# The lattice parameter c of RhO2 (rutile) as a function of pressure: locating a target value

We look for the pressure that brings the lattice parameter c of RhO2 (rutile) to 3.094 Å, allowing a tolerance of 0.001 Å. The calculations use PBE in VASP. Since calculations could be done at 0, 1.5, 3 and 6 GPa only, the question must be answered among these values.

We begin at 0 GPa and obtain 3.109 Å.

The value so far is too high. Since pressure usually shortens the lattice parameters, the next setting to try is 1.5 GPa, which gives 3.105 Å.

A linear estimate based on the last two results gives about 5.6 GPa. The closest setting available is 6 GPa, and there the result is 3.094 Å.

This is within the tolerance, so the search ends here.